# Search over pressure for a target volume per atom in TiTaN2 (P-6m2)

Using LDA in VASP 6.6.1, the pressure is varied until the volume per atom of TiTaN2 (P-6m2) lies within 0.010 Å³ of 9.627 Å³. The available settings were limited to 0, 2, 4 and 8 GPa.

The first run, at 2 GPa, gives 9.688 Å³. With the value too high, the choice of the next setting follows from the fact that pressure lowers the volume per atom. It is 8 GPa, with a result of 9.529 Å³.

From a linear estimate through the last two runs, the target lies near 4.3 GPa, so the next run is at 4 GPa, the closest setting available. It gives 9.633 Å³. This is within the tolerance, and the search ends after three runs.